## Finding a crystal with a set formation energy among crystals that contain magnesium

Which of 14 crystals that contain magnesium has a formation energy of −2.4564 eV/atom, within 0.0800 eV/atom? I calculate the formation energy one candidate at a time with AM05 in SIESTA 5.4.2.

Known volumes per atom from earlier calculations, one per candidate:

<table>
<tr><th>candidate</th><th>structure</th><th>volume per atom (Å³)</th></tr>
<tr><td>SrCaMg4Sb4</td><td>C2/m</td><td>29.23</td></tr>
<tr><td>Mg3ZnO4</td><td>R3m</td><td>9.69</td></tr>
<tr><td>MgZnO2</td><td>R-3m</td><td>9.61</td></tr>
<tr><td>Mg3Cu2P2S</td><td>P4/mmm</td><td>15.94</td></tr>
<tr><td>MgSn2As2</td><td>R-3m</td><td>24.19</td></tr>
<tr><td>Mg3ZnO4</td><td>R-3m</td><td>9.60</td></tr>
<tr><td>BaMgHfTiO6</td><td>F-43m</td><td>12.86</td></tr>
<tr><td>Mg3ZnSn2O8</td><td>R-3m</td><td>11.62</td></tr>
<tr><td>MgCd4HgS6</td><td>Cm</td><td>24.96</td></tr>
<tr><td>MgCd3O4</td><td>P3m1</td><td>15.43</td></tr>
<tr><td>MgZnO2</td><td>Cm</td><td>12.04</td></tr>
<tr><td>MgBeO2</td><td>P3m1</td><td>9.66</td></tr>
<tr><td>Mg3Zn3Te5Se</td><td>P31m</td><td>29.75</td></tr>
<tr><td>MgCd4HgSe4S2</td><td>Cm</td><td>27.34</td></tr>
</table>

Within crystals that contain magnesium, earlier results link a larger volume per atom to a higher formation energy in most cases. I let this steer the search.

The first candidate is MgZnO2 (R-3m), and its formation energy comes out as −2.0640 eV/atom. Above the target, so the next candidate should have a smaller volume per atom. Mg3ZnO4 (R-3m), at 9.60 Å³, gives −2.4229 eV/atom. This is the crystal I was looking for, so the search ends here.